The target is a minimum direct gap of 2.862 eV for ZrGeO4 (Cmmm), with a tolerance of 0.005 eV. The setting varied is the strain along [100] under uniaxial stress. Each run uses mBJ in VASP. Structural relaxation was done separately, using PBEsol. Only the settings 0, +1, +2 and +3 % were available for the runs.

Run one is at 0 %, with a result of 2.902 eV. Since the first setting lies at one end of the range, a result that is too high leaves only one side open. The search moves to +2 %. This run gives 2.826 eV. Fitting a straight line to the last two runs points to about +1.1 %. We take +1 % as the nearest option. The result is 2.861 eV. This is close enough to the target value of 2.862 eV. The search therefore ends.